This page tracks a search among 13 crystals that contain antimony. The goal is a density of 3.774 g/cm³, give or take 0.200 g/cm³. Candidates are calculated one by one with PBEsol in VASP 6.6.1. The mean atomic mass is already known for every candidate. It is listed below.

```
candidate	structure	mean atomic mass (u)
Ga2InSb3	Cm	103
Zn2Sn2SbAsP2	P1	78
Ba2Mg4Pb3Sb	P-4m2	112
AlGa2In2Sb5	P1	100
Ga3In3Sb3As2P	Pm	92
Mg4SbI2N	I-4m2	61
Hf3Nb3SnSb	R3	132
RbMgSb	P4/nmm	77
SrHfBi4Sb2	P-4m2	168
GaCdSbS4	I-4	62
Al3SbPN	Cm	41
YSbTeSe	R3m	104
In4BiSb2P	Pmm2	118
```

Earlier results for crystals that contain antimony show a trend. Those with a higher mean atomic mass mostly have a higher density. We use this to guide the choice.

We start with Ga3In3Sb3As2P. The result is 5.454 g/cm³.

This is too high. So we pick a crystal with a lower mean atomic mass: Mg4SbI2N, at 61 u. It gives 4.331 g/cm³.

A straight line through the last two results puts the target at a mean atomic mass of about 46 u. Of the remaining candidates, Al3SbPN comes nearest (41 u). It gives 3.733 g/cm³.

This is the crystal the search was after. It took three runs to find it.